**Screening crystals that contain niobium by mean nearest-neighbour distance**

Among 11 crystals that contain niobium, we seek one whose mean nearest-neighbour distance is 1.9978 Å, to within 0.0200 Å. Runs in SIESTA 5.4.2 with revPBE give the mean nearest-neighbour distance candidate by candidate.

For every candidate, the mean atomic mass is known in advance:

| candidate | structure | mean atomic mass (u) |
|---|---|---|
| TaNbMo2 | P2/m | 116.44 |
| NbN | rock salt | 53.46 |
| Ca2NbBiO6 | P4/mmm | 47.80 |
| NbVO4 | Cmmm | 34.64 |
| TaNbC2 | P-6 | 74.47 |
| LaNbO4 | P-4m2 | 49.30 |
| Sr2NbRuO6 | I4/m | 46.52 |
| Nb2Cu | P4/mmm | 83.12 |
| TaNbC | P3m1 | 95.29 |
| Li2NbVO6 | R3 | 25.37 |
| NbSF2 | P4/mmm | 40.74 |

The choice follows a trend seen in earlier results for crystals that contain niobium. Those with a higher mean atomic mass mostly have a larger mean nearest-neighbour distance. The candidate NbN goes first and gives 2.2214 Å. That is too high, so the next candidate has a lower mean atomic mass: Li2NbVO6, at 25.37 u. It gives 1.8656 Å. The linear estimate from the last two results is a mean atomic mass of about 35.81 u. The nearest remaining candidate is NbVO4, at 34.64 u, which gives 2.0101 Å. This is the crystal sought. The search takes three runs in all.